# The strain along [111] under uniaxial stress required for a given mean nearest-neighbour distance of Li2Te (antifluorite)

The aim is to establish the strain along [111] under uniaxial stress for which the mean nearest-neighbour distance of Li2Te (antifluorite) lies within 0.0006 Å of 2.8021 Å. To this end, runs at several settings were made with PBEsol in GPAW. Calculations can be performed only at the following settings: -1.2, 0, +1.2 and +2.4 %.

At 0 %, the starting point, the result is 2.8007 Å. The value obtained so far is too low. Since stretching a crystal usually moves its atoms apart, the next run is made at +2.4 %, which gives 2.8038 Å. On a linear estimate from the preceding two runs, the target should be met near +1.1 %. The next run is at +1.2 %, the nearest setting available, and gives 2.8023 Å. At +1.2 % the result, 2.8023 Å, is within the required tolerance. The search is complete after three runs.